### Finding the thickness of a film with (10-10) faces that gives CuI (wurtzite) the wanted minimum direct gap

This search looks for the thickness of a film with (10-10) faces that brings the minimum direct gap of CuI (wurtzite) to 1.514 eV, within 0.020 eV, using PBEsol in GPAW. Runs are possible only at 3.6, 7.3, 10.9 and 14.5 Å.

Starting at 7.3 Å: 1.591 eV. Too high. With one point the direction is unknown, so the next run is at 3.6 Å, giving 1.809 eV. That step went the wrong way. The next run, at 10.9 Å on the other side, gives 1.512 eV. This is within the tolerance, so the search ends.